Which biaxial strain in the (110) plane brings the effective hole mass of NaLaHf2O6 (I-42m) to 1.20 mₑ, within 0.01 mₑ, can be answered with r2SCAN calculations in VASP 6.6.1, and that is what was done here. Only -2, -1, 0, +1 and +2 % are available as settings for the runs.

The first run, at +2 %, gives 1.27 mₑ. The first run used the setting at the very end of the range, and its result was too high, so the search continued with the settings on the only side left, beginning with 0 %. It gave 1.20 mₑ. The result is within the tolerance, which ends the search after two runs.